The biaxial strain in the (010) plane at which the mean nearest-neighbour distance of Ti2NbN3 (Immm) reaches 2.052 Å, within 0.003 Å, is determined from PBEsol calculations performed with VASP. Runs could be performed at -3, -2, -1 and 0 % only.

The search is started at 0 %, where 2.107 Å is obtained.

The current value was too high. Given that stretching a crystal usually moves its atoms apart, a run at -1 % was carried out, and 2.090 Å was found.

A straight line through the last two runs reaches the target at about -3.2 %. The nearest available setting, -3 %, gives 2.050 Å.

The tolerance is therefore satisfied, and the search was completed after three runs.